# Minimum optical phonon frequency of ZrSiO4 (I4_1/amd) as a function of biaxial strain in the (110) plane

The question is which biaxial strain in the (110) plane brings the minimum optical phonon frequency of ZrSiO4 (I4_1/amd) to 151.35 cm⁻¹, within 2.00 cm⁻¹. It is answered with r2SCAN in the unnamed code. Values are available at 0, +1.5, +3 and +4.5 %. Other settings have no entries.

Run 1 is at 0 %. The result is 137.93 cm⁻¹. At the end setting of the first run, the value was too low. So the search can only move one way. +3 % comes next, with a result of 154.71 cm⁻¹.

The results at 0 % and +3 % bracket the target. We run at +1.5 %, which lies between them, and get 146.67 cm⁻¹. No available setting works. +1.5 % gives a result on one side of 151.35 cm⁻¹ and +3 % on the other. They are neighbours. Both miss the tolerance. The nearest result is 154.71 cm⁻¹, from +3 %. Interpolating between the two gives about +2.4 %.